Among 9 crystals that contain selenium, which has a minimum direct gap of 0.785 eV, within 0.040 eV? To find out, we calculated the minimum direct gap of one candidate at a time with RPBE+D3 in GPAW. For each candidate, the mean nearest-neighbour distance is already known from earlier calculations, as listed below.

```
candidate  structure  mean nearest-neighbour distance (Å)
Cd2SeS         P-4m2                                2.581
ZnSe        wurtzite                                2.458
GaSe        P6_3/mmc                                2.476
Bi2Te2Se         R3m                                3.040
GaSe          P6_3mc                                2.476
Ga4TeSe2S       P3m1                                2.487
GaInSe2       P6_3mc                                2.586
GaInTeSe         R3m                                2.656
Zn2SeS         P-4m2                                2.375
```

For crystals that contain selenium, earlier results indicate that the minimum direct gap is mostly smaller where the mean nearest-neighbour distance is larger. The choice of candidates follows this trend.

The first candidate is ZnSe, whose minimum direct gap comes out as 1.486 eV. This is above the target, so we turned to GaInTeSe, whose mean nearest-neighbour distance of 2.656 Å is larger. Its result is 0.405 eV. The linear estimate based on the last two results is a mean nearest-neighbour distance of about 2.586 Å. We therefore calculated GaInSe2, whose mean nearest-neighbour distance of 2.586 Å is the closest among those left, and obtained 0.385 eV. Here the rule of thumb does not hold: GaInSe2 moves the result away from the target. Other factors besides the mean nearest-neighbour distance evidently matter, and the search continues. Since the result is too low, we moved to a smaller mean nearest-neighbour distance and calculated GaSe (P6_3/mmc) (2.476 Å), obtaining 0.796 eV. This crystal therefore meets the requirement, and no further candidates need to be calculated.